### Tuning the density of AlGaAsP (R3m) by biaxial strain in the (11-20) plane

For AlGaAsP (R3m), the question was at which biaxial strain in the (11-20) plane its density would equal 4.02 g/cm³, to within 0.01 g/cm³. Runs with LDA in CP2K 2026.2 were made to answer it. Runs could be performed only at -1, -0.5, 0, +0.5 and +1 %.

Starting at 0 %, the first result was 3.99 g/cm³. The result up to this point had been too low. As stretching a crystal usually lowers its density, -1 % lay on the side that should correct this, and it gave 4.05 g/cm³.

Drawing a straight line through the last two results placed the target near -0.50 %. The closest setting available was -0.5 %, and it gave 4.02 g/cm³. The search was therefore finished, having reached 4.02 g/cm³ within the tolerance.

Each run described above appears in the table below, ordered by when it was made.

| strain (%) | density (g/cm³) |
|---|---|
| 0 | 3.99 |
| -1 | 4.05 |
| -0.5 | 4.02 |